Target: a density of 6.65 g/cm³ for W2Mo2SeS7 (Cm), within 0.02 g/cm³. To get there, the biaxial strain in the (100) plane is changed and each run is calculated in GPAW 26.7.0 with PBE+D3(BJ). Runs can be done only at 0, +1, +2 and +3 %.

First run at 0 %: 6.77 g/cm³.
Stretching a crystal usually lowers its density. With the value too high, that points to +2 % as the next setting. Result: 6.55 g/cm³.
A straight line through the last two runs reaches the target at about +1.1 %. The nearest available setting is +1 %, which gives 6.66 g/cm³.
Target reached, and the search ends after three runs.